**Adjusting pressure to reach a chosen band gap in InCuO2 (P6_3/mmc)**

This workflow looks for the pressure that brings the band gap of InCuO2 (P6_3/mmc) to 0.43 eV, allowing a deviation of 0.01 eV, and answers the question with PBE calculations in FLEUR. The structures used here were relaxed beforehand with PBEsol, a separate method from the one used for the properties. Runs are possible only at the following settings: 0, 2, 4 and 8 GPa.

The search begins at 0 GPa, where the calculation gives 0.38 eV. With the starting setting at the edge of what is available and its result below the target, the search can only proceed in one direction. It moves to 2 GPa, where the calculation returns 0.43 eV. This result lies within the tolerance around the target of 0.43 eV, so the search stops here after two runs.